Density of Cd2TeSe (R3m) versus biaxial strain in the (0001) plane: search for a target value

Target: a density of 5.89 g/cm³ for Cd2TeSe (R3m), within 0.01 g/cm³. The biaxial strain in the (0001) plane is varied, and each run is calculated with PET-OMAD-S in UPET. Runs can be made at -2, -1, 0, +1 and +2 % and at no other settings.

The run at 0 % comes first and gives 5.75 g/cm³.

The value so far is too low. Since stretching a crystal usually lowers its density, the next setting is -2 %, which gives 5.89 g/cm³. This is within tolerance of the target, 5.89 g/cm³, and the search ends after two runs.